Question: at which biaxial strain in the (001) plane does the volume per atom of MgAl2 (cubic Laves) come to 18.666 Å³, within 0.020 Å³? I answer it with SCAN calculations in VASP. Only -0.75, 0, +0.75 and +1.5 % can be computed, so I stay with those.

First run, at +1.5 %: 18.816 Å³.

The value so far is too high. Since stretching a crystal usually gives it more volume, I moved to +0.75 %, which gave 18.662 Å³.

That is within the tolerance, so I stop here.